SevenNet-0 calculations in SevenNet, done one candidate at a time, are used to find which of 12 crystals of space group P2_1/c has a Debye temperature within 20.0 K of 424.1 K. For each candidate, the mean nearest-neighbour distance is available from earlier calculations:

| candidate | mean nearest-neighbour distance (Å) |
|---|---|
| Sr2HfNbO6 | 2.17 |
| BiSbO4 | 2.01 |
| Zn2SiSnO6 | 1.89 |
| LuTaO4 | 1.99 |
| NbRuO4 | 2.04 |
| Ag2Te | 2.92 |
| Mg3N2O8 | 1.53 |
| Rh2SiGe | 2.45 |
| TaRuO4 | 2.01 |
| HfMoO4 | 2.05 |
| HfZn2SiO6 | 1.88 |
| MgCoTe4 | 2.65 |

Earlier results for crystals of space group P2_1/c show that those with a larger mean nearest-neighbour distance mostly have a lower Debye temperature, and we use this to guide the choice.

First, NbRuO4 is calculated, with a result of 477.4 K.

The result lies above the target, so we pick HfMoO4, whose mean nearest-neighbour distance of 2.05 Å is larger. Its result is 415.6 K.

HfMoO4 meets the target with 415.6 K, after two runs.